For Zn2TeS (P3m1), which biaxial strain in the (11-20) plane gives a band gap of 1.028 eV, within 0.004 eV? Each run is an HSE06@PBE calculation in GPAW 26.7.0. Structures: relaxed first with PBEsol, a separate method. Only the following settings are available: -2.25, -1.5, -0.75 and 0 %.

At 0 %, the first run gives 1.110 eV. A value that is too high at an end setting leaves one direction open. The search takes that direction. -1.5 % gives 1.060 eV. The last two runs define a straight line. It hits the target near -2.46 %. The run at -2.25 %, the nearest setting, gives 1.026 eV. At -2.25 % the value is 1.026 eV. The target is met after three runs.